### Finding the pressure at which KScSn2O6 (P4/mmm) reaches a set band gap

This search concerns KScSn2O6 (P4/mmm): which pressure gives a band gap of 2.15 eV, within 0.03 eV? Each run is a PBEsol calculation in Quantum ESPRESSO 7.5. The settings available for the runs are 0, 4, 8 and 12 GPa, and no others.

We start at 8 GPa and get 2.00 eV.
Too low so far. To learn which way to move, we add a run at 4 GPa, which gives 1.79 eV.
A linear estimate based on the last two runs gives 10.9 GPa. Next is 12 GPa, the closest available setting, with a result of 2.15 eV.
With 2.15 eV at 12 GPa, the target is met. In total we needed three runs.